We search for the pressure that brings the volume per atom of C4S3N5 (P-1) to 11.57 Å³. The tolerance is 0.10 Å³. All runs use HSE06+D3(BJ) in the unnamed plane-wave code. The runs are limited to 0, 1, 2 and 4 GPa.

First run: at 0 GPa, the value is 13.54 Å³. The value so far is too high. We know that pressure lowers the volume per atom. This points to 2 GPa as the next setting. It gives 12.28 Å³.

The last two runs, joined by a straight line, hit the target near 3.1 GPa. The closest available setting is 4 GPa, which gives 11.58 Å³. With 11.58 Å³ at 4 GPa, the target is met after three runs.